### Screening crystals that contain mercury for a target longitudinal speed of sound

Which of 14 crystals that contain mercury has a longitudinal speed of sound of 3.98 km/s, within 0.04 km/s? The candidates are calculated one by one with PET-MAD-S 1.6+D3(BJ) in UPET 0.3.1.

The volume per atom of each candidate is known from earlier calculations and is listed below.

```
candidate	structure	volume per atom (Å³)
Cd2Hg2Te3Se	Cm	33.21
Cd3HgSe2S2	Pmm2	26.83
Zn2Cd3HgSe6	P3m1	26.44
Zn3HgTe2Se2	Pmm2	26.68
MgHgS2	P-4m2	23.94
MgCdHgS3	P3m1	24.34
Cd3Hg2SeS4	I-4m2	25.95
Zn3HgSe2S2	Pmm2	22.29
AlAgHg2Te4	I-42m	32.47
Zn2BeHg3Te6	Cm	30.28
Hg3SeS2	R3	26.86
Zn4HgSe2S3	R3m	21.70
Ga2HgS4	Ama2	22.49
Zn5Hg2Te6Se	Imm2	28.82
```

In earlier results for crystals that contain mercury, the volume per atom and the longitudinal speed of sound mostly move in opposite directions: a larger volume per atom goes with a lower longitudinal speed of sound. This is used to select candidates.

For AlAgHg2Te4, the first candidate, the calculated longitudinal speed of sound is 3.05 km/s. This is too low, so a crystal with a smaller volume per atom is taken next: MgCdHgS3, whose volume per atom is 24.34 Å³. It gives 4.01 km/s. This identifies the crystal sought, after two runs.